In-plane stress of Ba3ZrTi2O9 (P4mm) as a function of biaxial strain in the (001) plane

The aim of this series of runs is to find the biaxial strain in the (001) plane at which the in-plane stress of Ba3ZrTi2O9 (P4mm) reaches 3.010 GPa, within 0.600 GPa. Each run is a PBEsol calculation in Quantum ESPRESSO. Runs can be carried out at -2, -1, +1 and +2 % and at no other settings.

A first calculation at -1 % returns -2.712 GPa.

The result up to here was too low. Given that more stretching needs more tensile stress, the appropriate next setting was +1 %, and it gave 2.800 GPa. That result lies close enough to the target of 3.010 GPa, and no further runs were needed.